Finding the right share of Y replaced by Lu for a target lattice parameter a in YCd (CsCl type)

For YCd (CsCl type), I searched for the share of Y replaced by Lu that sets its lattice parameter a to 5.2858 Å, within 0.0060 Å, using r2SCAN in VASP 6.6.1. Only the following settings could be computed: 0, 33.3, 66.7 and 100 %.

I started at 100 % and got 5.1629 Å. Because I had started at an extreme setting and fallen short, there was only one direction left to go. I moved to 33.3 % and obtained 5.2451 Å.

By a straight line through the last two points, the target should lie around 0 %. At 0 %, the nearest setting, the result is 5.2863 Å. That result lies within the tolerance, so three runs were all it took.